At what pressure does Cs2InAuCl6 (Pmn2_1) have a minimum direct gap of 1.87 eV, within 0.02 eV? LAK runs in VASP are used to find out. Geometries were taken from PBE relaxations done before these calculations. At 0, 2, 4 and 8 GPa a run is possible, and at no other setting.

The first run, at 0 GPa, gives 1.38 eV. Run one took an extreme setting and fell short. Settings on one side are all that is left. Trying 4 GPa gives 1.59 eV. The last two results, joined by a straight line, point to about 9.3 GPa. At 8 GPa, the closest setting, the value is 1.87 eV. Close enough to 1.87 eV. The search stops after three runs.